Runs with PBE in CP2K are used to find the pressure that brings the density of NiRuSi4 (R-3m) to 5.251 g/cm³, within 0.010 g/cm³. Calculations are available only at 0, 2.5, 5 and 7.5 GPa.

A first run at 2.5 GPa yields 5.335 g/cm³. 0 GPa comes next and gives 5.250 g/cm³. It was chosen because the value so far is too high and pressure raises the density.

The result is within the tolerance, and no further run is needed. Between the runs, exactly 5.251 g/cm³ corresponds to about 0.03 GPa.